### Crystals of space group Imm2: selection by maximum zone-centre phonon frequency without LO shift

Among 14 crystals of space group Imm2, a crystal is sought whose maximum zone-centre phonon frequency without LO shift equals 693.03 cm⁻¹, within 20.00 cm⁻¹. Each candidate is calculated in turn with PET-OMat-S in UPET.

Values of the bulk modulus, taken from earlier calculations, are shown for every candidate in the table.

| candidate | bulk modulus (GPa) |
|---|---|
| Hg5TeSe2S2 | 41.6 |
| GaIn4As2P3 | 56.2 |
| Ga4InSb2As3 | 49.3 |
| HfTi4C2N3 | 254.4 |
| CoRhRu | 208.4 |
| ZrHf2CN2 | 238.4 |
| In2BSbAs2 | 56.9 |
| CrFeTe2 | 40.9 |
| In7As2P5 | 54.8 |
| V4Fe4N | 190.8 |
| In3As2P | 51.0 |
| AlGa2As2N | 83.8 |
| Hf2TiCN2 | 245.3 |
| Ge9C | 65.3 |

Among crystals of space group Imm2, a higher bulk modulus has mostly gone with a higher maximum zone-centre phonon frequency without LO shift in earlier results. The choice of candidate follows this.

Calculation begins with AlGa2As2N, which gives 446.47 cm⁻¹. A higher bulk modulus is needed after this low result, and V4Fe4N, at 190.8 GPa, is calculated next, giving 686.35 cm⁻¹. Since its value falls within the tolerance, this crystal is the one sought.